This report follows a search among 12 crystals with the rock-salt structure. The target is a minimum direct gap of 2.9 eV within 0.2 eV, and we calculate each candidate with vdW-DF-cx in SIESTA. The following table gives the known mean atomic mass for each candidate.

```
candidate  mean atomic mass (u)
SrS                       59.84
RbH                       43.24
MgO                       20.15
BaS                       84.70
BN                        12.41
NaCl                      29.22
PbS                      119.63
MgSe                      51.64
NaF                       20.99
MgS                       28.18
PbTe                     167.40
RbBr                      82.69
```

Among crystals with the rock-salt structure, a higher mean atomic mass mostly goes with a smaller minimum direct gap, according to earlier results. The search uses this to pick candidates.

We start with MgS, which gives 3.8 eV. The result is too high, so we move to a crystal with a higher mean atomic mass: RbH, with 43.24 u. It gives 2.9 eV. The result identifies this crystal as the one sought, which completes the search.